**Finding the pressure that gives ZnTe (zinc blende) a specified minimum direct gap**

At which pressure does the minimum direct gap of ZnTe (zinc blende) come to 2.433 eV, within 0.010 eV? Calculations with mBJ+SOC, carried out in VASP, are used to answer this. Before these calculations, the structures were relaxed with PBEsol. Calculations can be carried out only at the following settings: 0, 1, 2, 3 and 4 GPa.

The search begins at 0 GPa, where the result is 2.287 eV. The first run, at the extreme setting, gave a value that was too low, which leaves only one direction open. The run at 2 GPa comes next and yields 2.428 eV. This lies within the tolerance of the target value, and no further runs are needed.